Goal: find the biaxial strain in the (001) plane at which the band gap of Cs2PbCl6 (Fm-3m) reaches 1.331 eV, within 0.001 eV. Calculated with PBEsol in Quantum ESPRESSO. The available settings are -2.4, -1.2, 0, +1.2 and +2.4 %. Nothing in between can be run.

Started at 0 %. Result: 1.322 eV. Too low. One run does not show which way to go. Second run at +1.2 %: 1.328 eV. Step helped, but too small. Continued to +2.4 %. Value: 1.331 eV. That is within the tolerance. We stop here.